At which biaxial strain in the (001) plane does SrY2CoO5 (Immm) have a mean nearest-neighbour distance of 2.2213 Å, to within 0.0020 Å? Calculations with PET-OMat-S in UPET 0.3.1 are used to answer this. Runs are possible only at the following settings: -2.4, -1.2, 0, +1.2 and +2.4 %.

The first run, at 0 %, gives 2.2119 Å.

At present the value is too low. Physics tells us that stretching a crystal usually moves its atoms apart, so +1.2 % comes next. Its result is 2.2214 Å. This lies within the tolerance, so the search ends here.